# Matching a target electron affinity within sheets that contain chlorine

I want to find which of 10 sheets that contain chlorine has an electron affinity of 5.45 eV, within 0.09 eV. I calculate the electron affinity one candidate at a time with PBE in CP2K. Before these calculations I relaxed the structures with PBEsol. For reference, here is the band gap of every candidate from earlier calculations.

| candidate | band gap (eV) |
|---|---|
| AsCl3 | 3.0 |
| BiCl3 | 3.4 |
| YBiCl2O2 | 3.8 |
| SbCl3 | 2.8 |
| InCl3 | 4.0 |
| NiCl2O8 | 1.8 |
| NiHgCl4 | 1.5 |
| YClO | 5.1 |
| NaNbCl6 | 2.3 |
| BiClO | 2.8 |

For sheets that contain chlorine, earlier results suggest that the electron affinity is mostly smaller when the band gap is larger. I pick the next candidate with this in mind. For NiCl2O8, the first candidate, I get 6.04 eV. Too high, so I move to a larger band gap and pick NaNbCl6 (2.3 eV). The result is 5.39 eV. I stopped here, since this crystal fits the target of 5.45 eV.